Using PET-MAD-S 1.6 in UPET, I searched for the strain along [1-100] under uniaxial stress that brings the volume per atom of LiScS2 (R-3m) to 18.00 Å³, within 0.01 Å³. Runs can be done at 0, +0.75, +1.5 and +2.25 % and at no other setting.

The first run, at +1.5 %, gave 18.08 Å³. The current value is too high. Stretching a crystal usually gives it more volume, so I chose 0 % as the next setting. It gave 17.92 Å³. The last two runs put the target at about +0.75 % on a straight line. At +0.75 %, the nearest available setting, I got 18.00 Å³. Since this lies within the tolerance, no further runs were needed. The search took three runs in total.

I collect all the runs from this section in the following table, in the order in which they were made.

| strain (%) | volume per atom (Å³) |
|---|---|
| 1.5 | 18.08 |
| 0 | 17.92 |
| 0.75 | 18.00 |